# A search over crystals of two elements for a chosen volume per atom

In this exercise we look among 9 crystals of two elements for one with a volume per atom of 27.0 Å³, within 0.9 Å³. The volume per atom is calculated for one candidate at a time with PBEsol+rVV10 in VASP 6.6.1. To guide the choice, the table below lists the mean atomic mass of each candidate, which is already known.

```
candidate    structure  mean atomic mass (u)
MgB2       cubic Laves                  15.3
ZnS           wurtzite                  48.7
NiO          rock salt                  37.3
Ni2Si         P6_3/mmc                  48.5
ErBi         rock salt                 188.1
WO3             P4/nmm                  58.0
BN                 R3m                  12.4
InPd         CsCl type                 110.6
GeI2         CdI2 type                 108.8
```

Among crystals of two elements, earlier results show that the volume per atom is mostly larger when the mean atomic mass is higher, which gives us a sensible order in which to test the candidates.

We start with BN, whose volume per atom comes out as 9.0 Å³.

Since we are below the target, the next candidate should have a higher mean atomic mass. We choose InPd, whose mean atomic mass is 110.6 u, and get 17.0 Å³.

Because the value is below the target, we look for a higher mean atomic mass and take ErBi (188.1 u). Its result is 30.6 Å³.

At this point the search comes to an end without finding the crystal it was meant to find. What we have learned so far, together with the guiding rule, narrows the expected mean atomic mass to the range from 110.6 u to 188.1 u, but no candidate left untried has a value in that range. Of all the crystals computed, ErBi came closest, with 30.6 Å³.